To find which of 14 crystals of three elements has a formation energy of -1.504 eV/atom within 0.080 eV/atom, I calculated the formation energy for one candidate at a time with TPSS in VASP. The table below gives the known mean atomic mass of each candidate.

```
candidate,structure,mean atomic mass (u)
GaIn5As6,Cm,91.1
Sr2PdS3,Immm,63.0
Al4CuPt3,R3,94.6
Al3GaOs2,C2,88.5
Zn3Te2Se,Imm2,88.4
Sr2PdSe3,Immm,86.4
Tl3AsSe3,R3m,132.1
SrNbO3,R-3c,45.7
Sn3SeS2,I4/mmm,83.2
RbGeBr3,cubic perovskite,79.6
In4CN3,Pm-3m,64.2
ScGa3O6,Cm,35.0
Sr2PdO3,Immm,54.9
ZrVN2,P-6m2,42.5
```

Looking at earlier results for crystals of three elements, the ones with a higher mean atomic mass mostly show a higher formation energy, so the mean atomic mass serves as a guide in the choice.

I started with ScGa3O6, which gives -2.334 eV/atom.

To bring the value up, the next candidate needs a higher mean atomic mass. That is Sr2PdO3, with 54.9 u, which gives -2.104 eV/atom.

The result is below the target, so I moved to a crystal with a higher mean atomic mass, namely In4CN3 (64.2 u). That gives 0.516 eV/atom.

The linear estimate through the last two runs is a mean atomic mass near 57.0 u. The best match left is Sr2PdS3, with 63.0 u, giving -1.514 eV/atom.

So this crystal is the one, found after four runs.